# Searching crystals that contain germanium for a target effective electron mass

Here I try to find, out of 14 crystals that contain germanium, one whose effective electron mass is 1.217 mₑ within 0.010 mₑ. Each candidate is calculated separately with PBEsol in ABINIT.

The table gives the band gap of each candidate, taken from earlier calculations.

```
candidate                  band gap (eV)
SiGeSn2O8 (Cmm2)                     1.4
NaLiGeTeO6 (R3)                      3.0
HfGeO3 (cubic perovskite)            1.5
HfTiGe2O6 (Fm-3m)                    1.7
HfSiGe2O8 (Immm)                     2.4
ZnGeN2 (R-3m)                        0.8
Hf2SiGeO8 (I-4)                      4.5
Si3GeSn2N8 (R3m)                     1.4
Ba6SiGeO10 (I-42m)                   3.2
Si4Ge (R3m)                          0.4
Zr2Si3GeN8 (R3m)                     1.2
ZrSi3GeSnN8 (R3m)                    1.0
ZrSiGeSnO8 (Pm)                      1.8
GeO2 (Ima2)                          3.6
```

Earlier results for crystals that contain germanium show that those with a larger band gap mostly have a larger effective electron mass. I used this to choose among the candidates. My first calculation is for SiGeSn2O8 and gives 0.232 mₑ. The result is too low. I move to a larger band gap and try GeO2 (3.6 eV), which gives 0.513 mₑ. Since the value is below the target, I choose Hf2SiGeO8, whose band gap is larger at 4.5 eV. Its result is 1.218 mₑ. With this result, the search is complete. This is the crystal I was after.